### Adjustment of strain along [001] under uniaxial stress to reach the required density of AgAu2Sn (Amm2)

At which strain along [001] under uniaxial stress does the density of AgAu2Sn (Amm2) come to 13.980 g/cm³, within 0.006 g/cm³? Calculations with PBEsol in VASP answer this. Only the settings 0, +1.5, +3 and +4.5 % can be run.

At 0 %, the first result is 14.008 g/cm³.

Status: too high. Because stretching a crystal usually lowers its density, the search moves to +1.5 %, which yields 13.982 g/cm³. This is within tolerance of the target, and the search ends.